**Finding the shear strain between [010] and [001] that gives HfTa2NbC4 (P2/m) its target mean nearest-neighbour distance**

We look for the shear strain between [010] and [001] that gives HfTa2NbC4 (P2/m) a mean nearest-neighbour distance of 2.2217 Å, to within 0.0020 Å, using r2SCAN in VASP 6.6.1. We can run the calculations only at 0, +1.5, +3 and +4.5 %.

The run at 0 % gives 2.2403 Å. The value from the first run, at an end of the range, is too high. The search therefore continues on the remaining side with +3 %, and the result is 2.2266 Å. Drawing a straight line through the last two points puts the target near +4.1 %. At +4.5 %, the nearest option, we obtain 2.2169 Å. The search ends here without a setting that fits. Results for +3 % and +4.5 % lie on either side of 2.2217 Å, and neither is close enough. Of the two, +4.5 % is closest, giving 2.2169 Å. Interpolating linearly between them gives about +3.8 %.

All runs so far appear here in order:

```
strain (%),mean nearest-neighbour distance (Å)
0,2.2403
3,2.2266
4.5,2.2169
```